# Crystals of two elements with a specified density

The task is to find, among 12 crystals of two elements, one with a density within 0.3 g/cm³ of 5.1 g/cm³. Each candidate requires a separate PBE calculation in Quantum ESPRESSO 7.5.

Known mean atomic mass of the candidates:

| candidate | structure | mean atomic mass (u) |
|---|---|---|
| Pd2Ge | P6_3/mmc | 95.2 |
| Li3Bi | Fm-3m | 57.4 |
| Pd3Sn | Cu3Au type | 109.5 |
| Mo5As4 | I4/m | 86.6 |
| GaSi3 | Fm-3m | 38.5 |
| LiGa2 | fluorite | 48.8 |
| PbO2 | rutile | 79.7 |
| In3Ni2 | P-3m1 | 92.4 |
| Co3Ru | P-6m2 | 69.5 |
| ZrAl | P4/mmm | 59.1 |
| PtIr | CsCl type | 193.7 |
| NiRu2 | P-62m | 86.9 |

Rule from earlier results, limited to crystals of two elements: a higher mean atomic mass mostly goes with a higher density. This rule guides the choice.

Starting with In3Ni2, the calculated density is 8.4 g/cm³.

Since the value lies above the target, ZrAl is chosen for its lower mean atomic mass of 59.1 u. It yields 5.1 g/cm³.

This crystal is the one sought, and the search ends after two runs.